Calculations with LDA in SIESTA are used to find out which biaxial strain in the (0001) plane brings the density of GePbAs2 (R3m) to 5.872 g/cm³, to within 0.010 g/cm³. Only a fixed set of settings is available for the runs, namely -1.6, -0.8, 0, +0.8 and +1.6 %.

The value at 0 %, the first setting tried, is 5.992 g/cm³. The current result is too high. From physics it is known that stretching a crystal usually lowers its density. Following this, the next run used +0.8 % and gave 5.921 g/cm³.

Drawing a straight line through the last two results puts the target at about +1.35 %. The closest available setting is +1.6 %, and there the value is 5.873 g/cm³. This result is close enough to the target of 5.872 g/cm³, and the search stops after three runs.